Calculations with PBE+D3(BJ) in CP2K 2026.2 are used to determine the biaxial strain in the (11-20) plane at which Zn3SeS2 (P3m1) attains a minimum direct gap of 1.480 eV, to within 0.009 eV. Runs are possible at no settings other than -2.4, -1.2, 0 and +1.2 %, so the question can be answered only to within the spacing of this set.

Starting at +1.2 %, one obtains 1.339 eV. The search began at an end of the available settings, where the result proved too low. With every remaining option on the opposite side, the natural next step was −1.2 %, and it produced 1.516 eV. The results at −1.2 % and +1.2 % enclose the target, and the run at 0 %, between these settings, gives 1.485 eV. That is close enough to 1.480 eV, so no further run is needed.

The runs described above are collected in the following table in the order in which they were carried out.

| strain (%) | minimum direct gap (eV) |
|---|---|
| 1.2 | 1.339 |
| −1.2 | 1.516 |
| 0 | 1.485 |